At which strain along [0001] under uniaxial stress does the maximum zone-centre phonon frequency without LO shift of NbB2 (P6/mmm) come to 806.4 cm⁻¹, within 5.0 cm⁻¹? This is determined with PBEsol in VASP 6.6.1. Calculations are available for -2, 0, +1 and +2 % only.

The search is started at -2 %, which gives 793.9 cm⁻¹.

Since the value at the extreme setting was already too low, the search is limited to the settings on one side. 0 % is tried next and gives 817.8 cm⁻¹.

The target of 806.4 cm⁻¹ falls between the results for -2 % and 0 %, which are adjacent settings, yet neither result is within the tolerance. 0 % comes closest, at 817.8 cm⁻¹. A straight line between the two results gives about -1.0 %.